# Matching a required minimum direct gap of LiI (wurtzite) through the biaxial strain in the (0001) plane

For LiI (wurtzite), the biaxial strain in the (0001) plane was varied to bring the minimum direct gap to 4.232 eV, within 0.006 eV. Each run was a PBEsol calculation in FLEUR. For the geometry, structures that had previously been relaxed with PBE were used. Calculations could be done only for the settings -1.2, 0, +1.2 and +2.4 %, and no values between or beyond these were available.

A first run was made at 0 %. It gave 4.216 eV. The value was below the target. Since one run could not show the direction, a second run was made at +2.4 %, which gave 4.054 eV. The last step had moved the result away from the target, so the search turned to the other side. The run at −1.2 % gave 4.232 eV. This met the target of 4.232 eV within the tolerance, so the search was complete.